# Searching crystals of space group I4/mmm that contain oxygen for a wanted elastic constant C13

Which of 10 crystals of space group I4/mmm that contain oxygen has an elastic constant C13 of 45.09 GPa, within 2.00 GPa? We calculate the elastic constant C13 for one candidate at a time. Each run uses SevenNet-0 in SevenNet.

For each candidate, the mean nearest-neighbour distance is already known from previous calculations. The table collects them.

```json
[
  {"candidate": "Sr4Sb2O", "mean nearest-neighbour distance (Å)": 2.8643},
  {"candidate": "Sr4As2O", "mean nearest-neighbour distance (Å)": 2.7599},
  {"candidate": "Mg6CdO7", "mean nearest-neighbour distance (Å)": 2.1033},
  {"candidate": "Sr4P2O", "mean nearest-neighbour distance (Å)": 2.6970},
  {"candidate": "Sr4Hf3O10", "mean nearest-neighbour distance (Å)": 2.2089},
  {"candidate": "Sr4Bi2O", "mean nearest-neighbour distance (Å)": 2.8920},
  {"candidate": "CaLa2Cu2O6", "mean nearest-neighbour distance (Å)": 2.1190},
  {"candidate": "Sb2SeO2", "mean nearest-neighbour distance (Å)": 2.4508},
  {"candidate": "Na2Li2I2O", "mean nearest-neighbour distance (Å)": 2.3428},
  {"candidate": "Ba4PbO5", "mean nearest-neighbour distance (Å)": 2.6859}
]
```

Among crystals of space group I4/mmm that contain oxygen, a larger mean nearest-neighbour distance mostly goes with a lower elastic constant C13. This is known from earlier results. It guides the choice of candidates.

The first candidate is Sr4As2O. Its elastic constant C13 comes out as 25.17 GPa. The result is below the target. The next candidate should have a smaller mean nearest-neighbour distance. We take Sb2SeO2, whose mean nearest-neighbour distance is 2.4508 Å. It gives 44.83 GPa. This is the crystal we were looking for. The search stops here.